# The biaxial strain in the (001) plane that gives Ni4SiGe3 (Pm) a chosen density

This search looks for the biaxial strain in the (001) plane that brings the density of Ni4SiGe3 (Pm) to 7.859 g/cm³. A deviation of up to 0.010 g/cm³ is accepted. All runs use PET-OMAD-S in UPET. Calculations could be carried out at -2, -1, 0, +1 and +2 % and at no other settings.

We begin at +2 %. The result is 7.694 g/cm³. The result so far is too low. It is known that stretching a crystal usually lowers its density. The next run therefore uses +1 %. It gives 7.749 g/cm³. By a linear estimate, the target lies at roughly −1.0 %. The run is made at −1 %, the nearest available setting. It returns 7.865 g/cm³. The result falls within the tolerance. In total, the search took three runs.